So for InCuO2 (R-3m), we're looking for the share of O replaced by S where the lattice parameter a comes out at 3.327 Å, within 0.003 Å. The runs are HSE06, done in the unnamed code. The choices are 0, 3.12, 6.25 and 12.5 %. Those are the only settings we can run.

First run: 0 %. Result: 3.310 Å.

Too low at the extreme setting. So we can drop that end and look only the other way. 3.12 % is next. The result is 3.327 Å.

That is within the tolerance. We stop here.